Biaxial strain in the (001) plane as a route to a target minimum direct gap in SiCN2 (Pmn2_1)

For SiCN2 (Pmn2_1), the aim is a minimum direct gap of 2.10 eV, within 0.03 eV, and the biaxial strain in the (001) plane needed for it is sought through calculations with r2SCAN+D3(BJ)-ATM in the unnamed code. The structures used here had been relaxed beforehand with r2SCAN. Runs could be performed at 0, +1, +2 and +3 % and at no other settings.

A first calculation at 0 % gives 2.68 eV. With the first run placed at the extreme end of the range and its result too high, the search could only move in one direction. +1 % was therefore tried next, giving 2.49 eV. A straight line through the last two runs reaches the target at about +3.1 %. The nearest available setting is +3 %, which gives 2.11 eV. Since this is within the tolerance of the target value, the search was complete after three runs.